Calculations with PBE0@PBE in GPAW 26.7.0 are used to determine the biaxial strain in its plane at which InTe (single layer) has a minimum direct gap of 2.258 eV, to within 0.040 eV. Structural relaxation had been carried out beforehand with PBE, and these structures were used without change. It should be kept in mind that the calculations were restricted to -2, -1, 0, +1 and +2 %.

A first calculation at 0 % gives a value of 2.642 eV. This is too high, and a single run does not show which way to go, so a second run is made at +1 %. It gives 2.438 eV. The last two runs, joined by a straight line, point to roughly +1.9 %. At +2 %, the closest setting available, the value is 2.244 eV. This meets the target of 2.258 eV within the tolerance, which concludes the search after three runs.